# Biaxial strain in the (0001) plane and the band gap of ZrSiC2 (P6_3mc): locating a target value

We want the band gap of ZrSiC2 (P6_3mc) to be 0.822 eV, within 0.006 eV. The question is which biaxial strain in the (0001) plane gives this. Calculations with PBE in GPAW answer it. The runs can be done at -0.75, 0, +0.75 and +1.5 %. No other settings are possible.

Start with 0 %. The calculation returns 0.856 eV. This is too high. One run does not show which way to go. So a second run is made at +0.75 %. It gives 0.893 eV.

A linear estimate from the last two runs gives about -0.69 %. The nearest available setting is -0.75 %. There we get 0.821 eV. This is within the tolerance, so the search ends.